Finding a crystal with a wanted longitudinal speed of sound among crystals that contain aluminium

The question here is which of 11 crystals that contain aluminium has a longitudinal speed of sound of 5.982 km/s, within 0.200 km/s. We calculate the longitudinal speed of sound one candidate at a time, with SevenNet-0 in SevenNet 0.13.0.

Each candidate's volume per atom is known from previous calculations and is listed below.

| candidate | volume per atom (Å³) |
|---|---|
| AlFeCo2 (Heusler) | 11.6 |
| AlGa2InO6 (Cm) | 11.5 |
| AlGaCdSe4 (I-4) | 26.9 |
| AlRhMo (Pmmm) | 17.6 |
| La2AlRuO6 (P4/mmm) | 11.9 |
| AlGaIn2O6 (P-6m2) | 11.6 |
| Al2In2SiO8 (C2/m) | 11.3 |
| LaLu5Al2O12 (Cm) | 12.9 |
| ScAl2N3 (I-4m2) | 11.9 |
| Ti6AlN7 (C2/m) | 9.5 |
| Al4Ni2IrRu (R-3m) | 12.9 |

Among crystals that contain aluminium, a larger volume per atom has mostly gone with a lower longitudinal speed of sound in earlier results, and the search uses this to choose candidates.

Our first calculation is for AlRhMo, with a result of 5.232 km/s. Too low, so we pick a candidate with a smaller volume per atom. LaLu5Al2O12 has 12.9 Å³ and gives 5.199 km/s. The rule of thumb did not hold for LaLu5Al2O12, whose result moved away from the target. So volume per atom alone does not decide it. Since we fell short, the next choice is Al2In2SiO8, with a smaller volume per atom of 11.3 Å³. Its result is 6.778 km/s. That is too high, so we move to a crystal with a larger volume per atom: La2AlRuO6, at 11.9 Å³. It gives 6.177 km/s. That matches 5.982 km/s within the tolerance, so this crystal is the one, found after four runs.